# Cu3AsP2Cl2 (Fmm2): lattice parameter c as controlled by pressure

The aim is to find the pressure at which Cu3AsP2Cl2 (Fmm2) has a lattice parameter c of 11.89 Å (tolerance 0.02 Å). Calculations were run with PBE in GPAW. The available settings are limited to 0, 1.5, 3, 4.5 and 6 GPa.

The search begins at 1.5 GPa, which yields 12.27 Å. The value so far is too high. Since pressure usually shortens the lattice parameters, the next run used 4.5 GPa, which gave 12.09 Å. The last step went in the right direction but not far enough, so the next run is at 6 GPa, further on. It gives 11.90 Å. The value is accepted, being within the tolerance, and the search ends.